The task is to find the strain along [0001] under uniaxial stress at which GaInP2 (P3m1) has a volume per atom of 22.86 Å³, within 0.03 Å³. Each trial is an r2SCAN calculation in VASP. The settings at which a run can be made are -1, 0, +1 and +2 %, and none besides.

Starting at +2 %, the result is 23.23 Å³. As the current value is too high and stretching a crystal usually gives it more volume, the search moves to +1 %. This gives 23.08 Å³. A linear estimate from the last two runs puts the target at roughly -0.5 %. The nearest setting we can use is 0 %, and there the result is 22.94 Å³. From a linear estimate, about -0.6 % should hit the target. The closest available setting is -1 %, and its result is 22.81 Å³. Between -1 % and 0 % there are no further settings, and although their results straddle 22.86 Å³, neither is close enough. We report -1 % as the closest, at 22.81 Å³. Drawing a straight line between the two results, the target would be met at about -0.6 %.

For reference, the following table gathers every run made in this exercise, in the order performed.

| strain (%) | volume per atom (Å³) |
|---|---|
| 2 | 23.23 |
| 1 | 23.08 |
| 0 | 22.94 |
| -1 | 22.81 |